Finding a target volume per atom among crystals that contain yttrium

Which of 10 crystals that contain yttrium has a volume per atom of 16.8 Å³, within 0.5 Å³? The volume per atom is calculated with PBEsol in VASP, one candidate at a time. Listed below: the known mean atomic mass of all candidates.

| candidate | structure | mean atomic mass (u) |
|---|---|---|
| Y4CdHg3 | Im-3m | 133.73 |
| YAlN2 | P-3m1 | 35.98 |
| YGa3In2N6 | P3m1 | 50.98 |
| YNbCu2Si4 | P4mm | 52.66 |
| KYHf2O6 | P4/mmm | 58.10 |
| YHfNO2 | Pmma | 62.68 |
| Y2SeO2 | P-3m1 | 57.76 |
| YTaS2O2 | R-3m | 61.00 |
| YMg2B6 | Cmmm | 22.49 |
| YTlBr4 | Cmmm | 102.15 |

For crystals that contain yttrium, a higher mean atomic mass has mostly gone with a larger volume per atom in earlier results. The choice is guided by that.

First up: YNbCu2Si4, with a volume per atom of 15.5 Å³. Since the result falls short of the target, Y2SeO2 follows, with a higher mean atomic mass of 57.76 u, and yields 16.9 Å³. With a result matching 16.8 Å³, this crystal is the one looked for. It took two runs.